**Films that contain tellurium screened for a given minimum direct gap**

Calculations with PBEsol in VASP were run one candidate at a time to find which of 16 films that contain tellurium had a minimum direct gap of 3.3 eV, within 0.1 eV.

Before the search began, we collected the mean nearest-neighbour distance of each candidate from earlier calculations, as shown in the table.

\begin{tabular}{lrrr}
\hline
candidate & crystal structure & film & mean nearest-neighbour distance (Å) \\
\hline
ZnTe(10-10) & wurtzite & 3.7 Å & 2.564 \\
Ge2TeSe(11-20) & R3m & 4.0 Å & 2.640 \\
HgTe(10-10) & P3\_121 & 14.3 Å & 2.741 \\
Pb2TeSe(110) & P4mm & 6.3 Å & 2.893 \\
AlInTe3(0001) & R-3 & 19.5 Å & 2.798 \\
Te8S(100) & C2 & 14.7 Å & 2.729 \\
Cd2Hg3Te4Se(100) & Imm2 & 9.1 Å & 2.709 \\
Si2Te3O10(001) & – & 9 Å, Si at the surface & 1.724 \\
MgZn2CdTe4(010) & Cm & 11.0 Å & 2.647 \\
Cd2TeSe(11-20) & P3m1 & 6.7 Å & 2.640 \\
Cd5Te2SeS2(11-20) & R3m & 8.7 Å & 2.564 \\
Zn2TeSe(11-20) & P3m1 & 4.1 Å & 2.419 \\
Zn2Hg2TeS3(11-20) & – & 8 Å, Te at the surface & 2.373 \\
Pb5Te4Se(11-20) & R-3m & 4.5 Å & 2.959 \\
Be3Te2O(110) & – & 12 Å, O at the surface & 2.065 \\
SnPb2TeSe2(010) & Imm2 & 12.4 Å & 2.887 \\
\hline
\end{tabular}

We used a trend seen in earlier results for films that contain tellurium: a larger mean nearest-neighbour distance mostly went with a smaller minimum direct gap.

The first candidate was Pb5Te4Se(11-20), whose minimum direct gap came out at 1.1 eV. Since the value was too low, the next candidate had a smaller mean nearest-neighbour distance. This was Be3Te2O(110), with a mean nearest-neighbour distance of 2.065 Å, and it gave 0.6 eV. Against expectation from the rule of thumb, the value for Be3Te2O(110) moved away from the target, so other factors besides mean nearest-neighbour distance played a part. The search was continued. Since the value was too low, the next candidate had a smaller mean nearest-neighbour distance. This was Si2Te3O10(001), with a mean nearest-neighbour distance of 1.724 Å, and it gave 3.3 eV. That result matched 3.3 eV within the tolerance, so the search stopped after three runs.